# Matching a target net spin moment per atom within a set of single layers that contain sulfur

The search covers 12 single layers that contain sulfur. Target: a net spin moment per atom of 0.226 μB, within 0.006 μB. Each run is one PBE calculation in Quantum ESPRESSO 7.5 for one candidate. From earlier calculations, the density of states near the Fermi level of each candidate is known:

<table>
<tr><th>candidate</th><th>DOS within 0.2 eV of the Fermi level (states/eV per atom)</th></tr>
<tr><td>ZrVSe2S2</td><td>0.51</td></tr>
<tr><td>VPtSe2S2</td><td>0.37</td></tr>
<tr><td>VSnS4</td><td>0.43</td></tr>
<tr><td>V2TeSeS2</td><td>0.44</td></tr>
<tr><td>CrBi2Te2S2</td><td>0.56</td></tr>
<tr><td>VW2SeS5</td><td>0.33</td></tr>
<tr><td>HfVSe2S2</td><td>0.47</td></tr>
<tr><td>VSnSe2S2</td><td>0.52</td></tr>
<tr><td>V2SnS6</td><td>0.71</td></tr>
<tr><td>CoSb2S4</td><td>0.42</td></tr>
<tr><td>V2Se3S</td><td>0.49</td></tr>
<tr><td>NbCrS4</td><td>0.36</td></tr>
</table>

Earlier results for single layers that contain sulfur show that a higher density of states near the Fermi level mostly goes with a larger net spin moment per atom. This guides the choice.

First candidate: CrBi2Te2S2. Result: 0.571 μB. This is too high. So the next crystal should have a lower density of states near the Fermi level. We take VW2SeS5, with density of states near the Fermi level 0.33 states/eV per atom. It gives 0.066 μB. From a straight line through the two most recent points, a density of states near the Fermi level of about 0.40 states/eV per atom is expected to meet the target. Among those left, CoSb2S4 (0.42 states/eV per atom) is nearest, and its result is 0.150 μB. Below the target. Next candidate: V2Se3S, with a higher density of states near the Fermi level of 0.49 states/eV per atom. Result: 0.226 μB. So the search ends with this crystal, close enough to 0.226 μB.